At which shear strain between [110] and [001] does the mean nearest-neighbour distance of MnIr (P4/mmm) hit 2.57 Å, within 0.01 Å? We find out by running r2SCAN calculations in the unnamed plane-wave code. Keep in mind that the calculations can only be done at 0, +1.8, +3.6 and +5.4 %.

Our first run is at +1.8 %. It comes out at 2.63 Å. That is too high, and one run does not show which way to move, so the second run goes at 0 %. It gives 2.65 Å. The step took us further from the target, so next is +3.6 %, on the opposite side. It comes out at 2.60 Å. The straight line through the two most recent runs hits the target around +5.8 %. At +5.4 %, the nearest available setting, we get 2.58 Å. Good enough: it is inside the tolerance band around 2.57 Å, so no further runs are needed.